Problem: find a crystal among 11 crystals of space group P4/nmm that contain phosphorus with a formation energy of -0.6686 eV/atom, within 0.0700 eV/atom. Method: calculate the formation energy with PBE in the unnamed plane-wave code, candidate by candidate. The following table gives the known mean atomic mass for each candidate.

```
candidate  mean atomic mass (u)
YCdPt2P                     124
TaPO5                        42
YPt2PbP                     143
ZrCoP2                       53
BaCdPF                       75
NbPO5                        29
YInPt2P                     125
ZrNiP2                       53
SrCdPF                       63
ZrIrP2                       86
ZrPdP2                       65
```

Earlier results for crystals of space group P4/nmm that contain phosphorus show that those with a higher mean atomic mass mostly have a higher formation energy. This guides the choice.

1. We begin with TaPO5. Its formation energy comes out as -2.5514 eV/atom.
2. The value falls short of the target, which points to a crystal with a higher mean atomic mass. YPt2PbP has 143 u, and its calculation gives -0.6118 eV/atom.

This crystal meets the target of -0.6686 eV/atom within the tolerance, so it is the one we wanted.